We look for a crystal with a substitution energy of 8.2 eV, within 0.2 eV, among 11 bismuth-doped crystals. Each candidate is calculated separately with PET-OMat-S, using UPET. The distance to the site's neighbours of each candidate is already known from earlier calculations and is listed in the table below.

| candidate | crystal structure | defect | mean distance to neighbours (Å) |
|---|---|---|---|
| Cu2HgSiTe4 | I-42m | Bi-doped, cell of 40 atoms | 3.06 |
| SnGeSiC | P3m1 | Bi-doped, cell of 36 atoms | 2.47 |
| MoN | P6_3mc | Bi-doped, cell of 32 atoms | 2.40 |
| SnPb3TeSe3 | Cm | Bi-doped, cell of 32 atoms | 3.17 |
| HfTaCN | Cm | Bi-doped, cell of 24 atoms | 2.44 |
| Si4Ge | R-3m | Bi-doped, cell of 30 atoms | 2.66 |
| Mg2Cd2Te3Se | Amm2 | Bi-doped, cell of 32 atoms | 2.87 |
| Si5Ge7 | P3m1 | Bi-doped, cell of 36 atoms | 2.73 |
| Si3GeO8 | P2/m | Bi-doped, cell of 48 atoms | 2.09 |
| Zn3SeS2 | P3m1 | Bi-doped, cell of 48 atoms | 2.64 |
| Zr2HfTiO8 | Pm | Bi-doped, cell of 48 atoms | 2.38 |

The search is guided by a trend seen in earlier results for bismuth-doped crystals, where a larger distance to the site's neighbours mostly comes with a lower substitution energy.

The first calculation, for Bi-doped Zr2HfTiO8, yields a substitution energy of 5.9 eV.

As the result falls short of the target, we turn to a crystal with a smaller distance to the site's neighbours, namely Bi-doped Si3GeO8 (2.09 Å), which yields 8.3 eV.

This crystal is therefore the one that was looked for, and the search ends here.